# Adjustment of biaxial strain in the (001) plane to obtain a given basal-plane Drude plasma energy in ScAs (rock salt)

At which biaxial strain in the (001) plane does the basal-plane Drude plasma energy of ScAs (rock salt) come to 2.99 eV, within a tolerance of 0.02 eV? This is established through calculations with PBEsol using Quantum ESPRESSO 7.5. Only the settings -2.4, -1.2, +1.2 and +2.4 % are accessible to calculation.

An initial calculation at +2.4 % yields 2.89 eV. Because the initial run employed an extreme setting and its result fell short of the target, the search can continue in one direction only. The setting -1.2 % is taken next and yields 3.26 eV. A linear estimate based on the last two results places the target near +1.4 %. The run is therefore made at +1.2 %, the closest available setting, and yields 3.00 eV. With this result the target of 2.99 eV is met within the tolerance, and the search is complete.